This search covers 12 crystals of space group I-42d. The target formation energy is -0.382 eV/atom, with a tolerance of 0.060 eV/atom. One candidate at a time is calculated with RPA@r2SCAN, using VASP. The crystal structures had been relaxed beforehand with a different method, r2SCAN. For every candidate, the mean atomic mass is known beforehand. The following table gives it.

```
candidate  mean atomic mass (u)
Al2CS                     24.51
Si2BP                     24.49
NaPN2                     20.49
NaBO2                     16.45
AgPN2                     41.71
ZnSiP2                    38.85
CuAsN2                    41.62
SiS2                      30.74
SiSnP2                    52.19
B2SeC                     28.15
AgAsN2                    52.70
LiBS2                     20.47
```

Within crystals of space group I-42d, crystals with a higher mean atomic mass mostly show a higher formation energy. This comes from earlier results. It guides which candidate we try.

The first crystal tried is Al2CS. The result is -0.848 eV/atom. The value is too low. We therefore choose a crystal with a higher mean atomic mass. That crystal is SiS2, with 30.74 u. It gives -0.861 eV/atom. The result for SiS2 moved away from the target. This goes against the rule of thumb. So the mean atomic mass is not all that counts. The search goes on. Since the result is too low, the next candidate has a higher mean atomic mass. It is ZnSiP2, whose mean atomic mass is 38.85 u. The calculation gives -0.399 eV/atom. The value meets the target of -0.382 eV/atom. The search ends with this crystal.